The aim here is to find the share of Ge replaced by C for which SiGe2Pb (P-4m2) has a mean nearest-neighbour distance of 2.05 Å, within 0.01 Å, using MACE-MPA-0 calculations in MACE 0.3.16. Runs are limited to 0, 25, 50, 75 and 100 %, and no intermediate settings are available.

We begin at 50 %, which gives 2.15 Å. This is too high, and a single run does not show which way to go, so a second run is made at 25 %. It gives 2.22 Å. The last two results define a straight line that meets the target at about 86 %. At 75 %, the nearest setting available, the value is 2.08 Å. The direction was correct, but the step was not large enough, so a run at 100 % follows. It yields 2.03 Å. Between the neighbouring settings 75 % and 100 % the result passes the target of 2.05 Å, but neither of them falls within the tolerance. Of the two, 100 % comes closest, with 2.03 Å. Interpolating linearly, the target would be reached at about 90 %.